# Transverse strain of Na5InSe2S2 (P2_1) as a function of strain along [001] under uniaxial stress

We want the strain along [001] under uniaxial stress that brings the transverse strain of Na5InSe2S2 (P2_1) to -0.198 %. A deviation of up to 0.040 % is accepted. The runs use PET-MAD-S 1.6, in UPET 0.3.1. Only a fixed set of settings is allowed: -1, -0.5, +0.5 and +1 %.

The first run is at +1 %. It gives -0.365 %. The result so far is too low. Physics gives a guide here: a crystal that is stretched in one direction usually shrinks across it. Following it, we choose +0.5 % and obtain -0.182 %. Done. At +0.5 % we get -0.182 %, which meets the target of -0.198 %. For a more precise answer, interpolate between the runs. Exactly -0.198 % corresponds to about +0.544 %.